We look for a crystal among 13 crystals that contain boron with a density of 4.16 g/cm³. A result within 0.10 g/cm³ counts. Each candidate is calculated on its own with r2SCAN in VASP.

The mean atomic mass of each candidate is already known. It is listed below.

| candidate | mean atomic mass (u) |
|---|---|
| GaBP2 (R3m) | 35.62 |
| Y3ScB8 (P6/mmm) | 33.18 |
| Ga2BP3 (P3m1) | 40.53 |
| B5SbP2N2 (R3m) | 26.58 |
| LiSiBS4 (I-4) | 24.87 |
| K3TaNb2B2O12 (Amm2) | 34.88 |
| Sc3ZrB2C4 (Amm2) | 29.58 |
| LuRu3B2 (P6/mmm) | 83.30 |
| GaBC (P-6m2) | 30.85 |
| GaPbBO4 (Pnma) | 50.25 |
| Al2B3P2N3 (Cm) | 19.04 |
| ScNi3B2 (P6/mmm) | 40.44 |
| Sc5BN6 (P3m1) | 26.64 |

Earlier results for crystals that contain boron show a trend. Those with a higher mean atomic mass mostly have a higher density. I used this to choose the next candidate.

1. The first candidate is Al2B3P2N3. Its density comes out as 3.13 g/cm³.
2. The value is too low, so the next crystal needs a higher mean atomic mass. We try Sc5BN6 (26.64 u) and get 3.34 g/cm³.
3. From the last two results, a straight line suggests a mean atomic mass near 56.32 u. We take GaPbBO4, whose mean atomic mass is 50.25 u. The result is 6.79 g/cm³.
4. A linear estimate from the last two results gives a mean atomic mass of about 32.25 u. Y3ScB8 is the closest of the remaining candidates, with 33.18 u. It gives 4.73 g/cm³.
5. We draw a straight line through the last two results. It meets the target at a mean atomic mass of about 28.46 u. The nearest remaining crystal is Sc3ZrB2C4 (29.58 u). Its result is 4.12 g/cm³.

The target is met by Sc3ZrB2C4, at 4.12 g/cm³. In total we made five runs.